**Selecting from crystals of space group P6/mmm that contain gallium by Young's modulus**

The candidates are 8 crystals of space group P6/mmm that contain gallium. The goal is a Young's modulus of 97 GPa, within 4 GPa. Each candidate is calculated separately with PET-OMAD-S in UPET.

The table below gives the known mean nearest-neighbour distance of each candidate. The values are taken from earlier calculations.

```
candidate  mean nearest-neighbour distance (Å)
SrGa2Ag3                                2.7897
SrGa2Au3                                2.7639
SrGa2Ir3                                2.6377
SrGa2Pt3                                2.6736
BaSrGa10                                2.8244
YGa2                                    2.6454
SrGa2                                   2.7910
LaGa2                                   2.7424
```

Earlier results cover crystals of space group P6/mmm that contain gallium. They show that a larger mean nearest-neighbour distance mostly comes with a lower Young's modulus. The workflow uses this to pick candidates.

The first candidate is SrGa2Ag3. Its Young's modulus comes out as 72 GPa. Since the value is too low, the next crystal needs a smaller mean nearest-neighbour distance. SrGa2Au3 has a mean nearest-neighbour distance of 2.7639 Å. Its calculated value is 74 GPa. The target is higher than this result. The next choice is LaGa2, whose mean nearest-neighbour distance is smaller, at 2.7424 Å. It gives 99 GPa. Its result matches the target of 97 GPa within the tolerance. This crystal is the one sought.